**Which of the crystals that contain hafnium has the wanted mean nearest-neighbour distance**

So here's the problem: of 16 crystals that contain hafnium, which one has a mean nearest-neighbour distance of 1.76 Å, to within 0.02 Å? We'll compute the mean nearest-neighbour distance one candidate at a time, with MACE-MPA-0 in MACE.

The table gives the mean atomic mass for each candidate, which we have already.

```
candidate,structure,mean atomic mass (u)
BaHfSi3O9,P-6c2,39
HfNbN2,Pmmn,75
LiLaHf3PbO9,P3m1,69
HfWSi,half-Heusler,130
Hf2Ta3WC6,Cm,96
NaLiHf4Bi2O12,Pm,68
Hf3TaN4,P4/mmm,97
ZrHf2NbN4,Cmmm,75
Hf2TiN3,Immm,74
Hf4CN,I-4m2,123
Zr2HfTiO8,P-1,45
Hf3VCN3,Amm2,80
ZrHf2TiO8,Amm2,52
MgHfN2,P3m1,58
Hf2NbVO8,I-4,52
HfSi2Ge3Sn2O16,Pmm2,39
```

The choice is guided by earlier results for crystals that contain hafnium, in which a higher mean atomic mass mostly came with a larger mean nearest-neighbour distance. So we try ZrHf2TiO8 first, and the mean nearest-neighbour distance is 2.00 Å. The result is above the target, so we pick a crystal with a lower mean atomic mass, namely BaHfSi3O9 at 39 u, and get 1.75 Å. This is close enough to the target of 1.76 Å, so the search can stop with this crystal.